The question is which of 10 crystals of space group Im-3m has a volume per atom of 13.5 Å³, within 0.7 Å³. The volume per atom is calculated with PBE in VASP 6.6.1, one candidate at a time. The mean atomic masses of all candidates are known in advance. They are shown below.

| candidate | mean atomic mass (u) |
|---|---|
| Ti4B | 40 |
| MoH4 | 20 |
| LaO4 | 41 |
| Hf5C3 | 116 |
| Li5Au3 | 78 |
| Bi4C | 170 |
| TiB4 | 18 |
| Cs4Au | 146 |
| Cd4W | 127 |
| Zn3Cu | 65 |

Among crystals of space group Im-3m, a higher mean atomic mass usually goes with a larger volume per atom. The search uses this to pick the next candidate.

The search starts with Zn3Cu. The result is 16.8 Å³.

This is too high. So a crystal with a lower mean atomic mass is next: LaO4, with 41 u. It gives 16.8 Å³.

The value is too high. The next crystal, Ti4B, has a lower mean atomic mass of 40 u. The result is 15.8 Å³.

The value exceeds the target. The search moves to a lower mean atomic mass. MoH4 has 20 u and gives 7.3 Å³.

The search ends here without a match. Based on the results so far and the rule that guided the search, the wanted crystal should have a mean atomic mass between 20 u and 40 u. None of the untried candidates falls in that range. The closest result was that of Ti4B, at 15.8 Å³.